Sc5In2N7 (I4/mmm): solving for the biaxial strain in the (110) plane that yields a given strain normal to the plane

Goal of this workflow: a strain normal to the plane of 0.7 % (within 0.1 %) for Sc5In2N7 (I4/mmm), reached by adjusting the biaxial strain in the (110) plane. Each run is a MACE-MPA-0 calculation in MACE 0.3.16. The settings available for a run are -2, -1, +1 and +2 %, and nothing in between.

At +2 %, the first calculation comes out at -1.2 %. The result so far is too low. Since a crystal that is stretched in a plane usually gets thinner across it, the next run moves to -1 %, which gives 0.7 %. This meets the target within the tolerance. The search took two runs in total.